For ScSb3Te3Se3 (Cm), we look for the pressure at which the band gap equals 0.540 eV within a tolerance of 0.020 eV. The answer is found by running PBE calculations in VASP at several settings. The settings available for runs are 0, 1, 2 and 3 GPa, and each run uses exactly one of them.

The initial run is made at 0 GPa and gives 0.721 eV. The search began at one end of the settings, where the result turned out too high. Only one direction was left open after that, and the following run, at 1 GPa, gave 0.531 eV. This meets the target of 0.540 eV within the tolerance, and the search stopped after two runs in total.